Using CP2K 2026.2 at the LDA level, we searched for the strain along [0001] under uniaxial stress giving GaAlSb2 (R3m) a band gap of 0.24 eV, within 0.01 eV. Only -2.25, -1.5, -0.75 and 0 % can be used as settings for the runs.

The run at 0 % comes out at 0.39 eV. Starting from an extreme setting gave a value above the target. That leaves only the settings on one side, and -1.5 % comes next, at 0.25 eV. Close enough to 0.24 eV, so the search is complete.